# What pressure gives Al2Ga (C2/c) the mean nearest-neighbour distance we want?

The aim is to find the pressure that gives Al2Ga (C2/c) a mean nearest-neighbour distance of 2.76 Å, within 0.01 Å. This is worked out with a series of calculations using PBEsol in GPAW 26.7.0. Only 4, 8, 12 and 16 GPa are available as settings for the runs.

The search opens at 16 GPa, with a result of 2.71 Å. With the current value too low, we can use a simple physical fact. Pressure usually brings the atoms closer together. Following this, the search moves to 8 GPa and obtains 2.76 Å. That is close enough, and the search ends.